For CoRh (P-3m1), we search for the strain along [11-20] under uniaxial stress that brings the density to 10.519 g/cm³, within 0.005 g/cm³. Each run uses PBE in GPAW 26.7.0. Only the settings -1, -0.5, 0, +0.5 and +1 % are available for a run, and the search stays within them.

At 0 %, the first calculation yields 10.508 g/cm³.
So far the value is too low. We know that stretching a crystal usually lowers its density. This points to -1 % as the next setting, and it yields 10.556 g/cm³.
The target falls between the values at -1 % and 0 %. We therefore choose -0.5 %, between the two, and get 10.532 g/cm³.
The target of 10.519 g/cm³ lies between the results for -0.5 % and 0 %, two neighbouring settings, but neither result falls within the tolerance. The closest is 0 %, with 10.508 g/cm³. A straight line between the two results reaches the target at about -0.23 %.